## Matching a target density among crystals of space group I422

Among 10 crystals of space group I422, a crystal with a density of 7.9 g/cm³, within 0.2 g/cm³, was sought. Candidates were calculated one after another with PET-OMat-S in UPET 0.3.1. The mean atomic mass was already known for every candidate, as listed below.

```
candidate,mean atomic mass (u)
ZnAl4Cu,39.48
NiRhPb4,165.07
MnIn4Au,118.53
In4CuPd,104.87
YGa3Te4,101.06
In4NiCu,96.92
LuGa3Te4,111.82
CuPt4Ir,172.68
HgPdPb4,189.30
NiHgPb4,181.35
```

Earlier results for crystals of space group I422 had shown that those with a higher mean atomic mass mostly had a higher density. This guided the choice of candidates. First, In4CuPd was calculated, giving 8.5 g/cm³. This was too high, so a crystal with a lower mean atomic mass came next: In4NiCu, with 96.92 u. It gave 8.3 g/cm³. The value lay above the target. ZnAl4Cu, with a lower mean atomic mass of 39.48 u, was calculated next and gave 4.2 g/cm³. The search ended without a match. From the results so far and the rule that guided the search, the wanted crystal was expected to have a mean atomic mass between 39.48 u and 96.92 u, but none of the untried candidates fell in that range. The closest result was that of In4NiCu, at 8.3 g/cm³.